### Finding a crystal with a given Young's modulus among crystals of four elements

The target is a Young's modulus of 55.16 GPa with a tolerance of 4.00 GPa, among 9 crystals of four elements. Calculations use PBEsol in VASP, one candidate at a time.

Earlier calculations give the formation energy of each candidate:

```
candidate   structure  formation energy (eV/atom)
AlCdAsSe          R3m                       -0.49
Sr2YFeO6        Fm-3m                       -2.57
Na2LiRh3O6       C2/m                       -1.23
Hg4TeSe2S      P4/mmm                       -0.07
Li4Zn4AsP3      P-43m                       -0.54
Ca6SiGeO2      P4/mmm                       -1.59
YMgNO          P4/mmm                       -2.20
GaCu2BS4        I-42m                       -0.48
Ca6Sb2AsN       Fm-3m                       -1.06
```

Earlier results for crystals of four elements show that those with a higher formation energy mostly have a lower Young's modulus. This guides the choice. We begin with YMgNO. Its Young's modulus comes out as 278.38 GPa. The result lies above the target. A crystal with a higher formation energy comes next, Hg4TeSe2S (-0.07 eV/atom), and gives 55.41 GPa. This is the crystal the search was looking for. It took two runs.